# Adjustment of biaxial strain in the (001) plane to reach a target volume per atom in CoNiB2 (Amm2)

The aim is to determine at which biaxial strain in the (001) plane the volume per atom of CoNiB2 (Amm2) reaches 7.46 Å³, within 0.03 Å³. This is addressed with calculations at the PBEsol level in VASP 6.6.1. Calculations are available only at -3, -1.5, 0, +1.5 and +3 %.

Starting at 0 %, the calculation gives 7.71 Å³. The value obtained so far is too high. Since stretching a crystal usually gives it more volume, the next setting is -1.5 %, which gives 7.57 Å³. A linear estimate from the last two runs places the target at about -2.7 %. The run is made at -3 %, the nearest available setting, and gives 7.45 Å³. This result, 7.45 Å³ at -3 %, lies within the tolerance, and the search is concluded after three runs.